### Adjusting pressure to reach a target band gap in Rb12IBr10Cl (C2/m)

The aim is to find the pressure at which the band gap of Rb12IBr10Cl (C2/m) reaches 4.528 eV, within 0.030 eV, using AM05 calculations in SIESTA. These results rest on structures relaxed earlier with r2SCAN. The available settings are 0, 1.5, 3 and 4.5 GPa, and runs at settings in between are not possible.

Starting at 0 GPa, the calculation gives 3.909 eV. Too low at the extreme setting means the remaining settings are all on one side. The next run uses 1.5 GPa and returns 4.157 eV. That step went the right way but not far enough, so the next run is at 3 GPa. It gives 4.358 eV. The linear estimate through the last two points is about 4.3 GPa. At 4.5 GPa, the nearest setting available, the result is 4.528 eV. With 4.528 eV at 4.5 GPa, the target of 4.528 eV is met after four runs.